The aim here is to find at which share of As replaced by P the density of Ca3AsN (Pnma) comes to 2.58 g/cm³, within 0.03 g/cm³. I answer this with PBE calculations in CP2K. Calculations can be carried out only at the following settings: 0, 25, 50, 75 and 100 %.

The first run, at 75 %, gave 2.75 g/cm³. The result is too high, but one point cannot show the direction of change, so I added a run at 50 %. This gave 2.90 g/cm³. The value moved away from the target. I therefore reversed direction and ran at 100 %, obtaining 2.59 g/cm³. With this value inside the tolerance, I stopped the search after three runs in total.